Among 11 crystals that contain tellurium, we look for one with a maximum zone-centre phonon frequency without LO shift of 287.4 cm⁻¹ ± 9.0 cm⁻¹. Candidates are calculated one by one with Stillinger-Weber in LAMMPS.

Earlier calculations give the bulk modulus of each candidate:

```
candidate           bulk modulus (GPa)
Zn5Te2S3 (C2)                    88.35
Hg5Te3Se2 (I-4m2)                45.66
Hg2TeSe (P3m1)                   46.36
Zn7CdTe2S6 (P3m1)               100.06
ZnCd2Hg2Te5 (Imm2)               44.43
Cd3HgTeS3 (Cm)                   56.66
Zn6Te3Se2S (Pm)                  79.48
Hg5Te4Se (I-4m2)                 43.97
Zn5Te2Se3 (Imm2)                 75.57
Zn3HgTe4 (P6_3mc)                51.12
Zn2HgTe3 (P6_3mc)                49.15
```

In earlier results for crystals that contain tellurium, bulk moduli and maximum zone-centre phonon frequencies without LO shift mostly rise together. A higher bulk modulus thus suggests a higher maximum zone-centre phonon frequency without LO shift.

1. For Zn2HgTe3, the first candidate, the maximum zone-centre phonon frequency without LO shift is 271.3 cm⁻¹.
2. Too low, so next a crystal with a higher bulk modulus: Cd3HgTeS3, at 56.66 GPa. It gives 362.5 cm⁻¹.
3. By a straight line through the last two points, the target lies near a bulk modulus of 50.48 GPa. Zn3HgTe4, with 51.12 GPa, comes closest and gives 273.0 cm⁻¹.

All three runs are done, and none gives the wanted crystal. By the search rule and the results, its bulk modulus should be between 51.12 GPa and 56.66 GPa, but no untried candidate falls there. The closest result was 273.0 cm⁻¹, for Zn3HgTe4.